At what strain along [100] under uniaxial stress does the density of Zr2CN (P4/mmm) come to 6.97 g/cm³, within 0.01 g/cm³? The runs below, done with PBEsol in the unnamed code, answer this. I should say that runs are possible at 0, +0.75, +1.5 and +2.25 % and at nothing in between.

I started at +0.75 %, which gave 7.03 g/cm³. Up to now the value is too high. It is known that stretching a crystal usually lowers its density. Following that, the search moves on to +1.5 %, where the result is 7.00 g/cm³.

The linear estimate from the two latest runs is about +2.25 %. At +2.25 %, the nearest setting available, the result was 6.97 g/cm³. That meets the target within the tolerance, so there was no need to go further. In all, the search used three runs.